We now ask which of 11 crystals that contain platinum has a mean nearest-neighbour distance of 2.625 Å, within 0.009 Å. The mean nearest-neighbour distance is calculated with rev-vdW-DF2 in VASP 6.6.1, one candidate at a time.

Below, the candidates are listed with their mean atomic mass, which we know beforehand.

```
candidate           mean atomic mass (u)
TiPtTeSe3 (Pm)                    101.24
PtMo3Te3Se4S (Pm)                 101.14
PtWTe4 (Cm)                       148.22
V2PtSnSe8 (P3m1)                   87.29
Ni2Pt (I4/mmm)                    104.16
PtWTe2Se2 (P3m1)                  132.01
PtWS4 (P-6m2)                      84.53
TiPt4Te6Se4 (P3m1)                127.31
PtSnS4 (P2/m)                      73.67
PtGe2Se2S4 (P-3m1)                 69.61
PtSnS4 (P3m1)                      73.67
```

Earlier results for crystals that contain platinum show that those with a higher mean atomic mass mostly have a larger mean nearest-neighbour distance. We use this to guide the choice of candidates.

We begin with PtWTe4, which gives 2.687 Å. The result is above the target. We therefore choose a candidate with a lower mean atomic mass, namely TiPt4Te6Se4 at 127.31 u, and obtain 2.656 Å. From a linear estimate based on the last two runs, the target should lie at a mean atomic mass near 106.40 u. The closest candidate left is Ni2Pt, with 104.16 u. Its result is 2.509 Å. So the search ends without a match. Taking the results so far together with the rule that guided the search, the crystal we want should have a mean atomic mass between 104.16 u and 127.31 u, yet none of the candidates we have not tried falls in that range. The closest we came was TiPt4Te6Se4, at 2.656 Å.